We look for the share of Mo replaced by Ta at which the Debye temperature of Mo (bcc) reaches 334 K, within 10 K, and answer this with EAM calculations in LAMMPS. We restrict the search to 0, 25, 50, 75 and 100 %, since the setup allows runs at these settings only.

We begin with a run at 0 %, which gives 463 K. At the outermost setting the first run gives a value that is too high. The remaining candidates all lie on one side, and the next run, with 50 %, gives 328 K. The value is close enough to 334 K, so no further runs follow.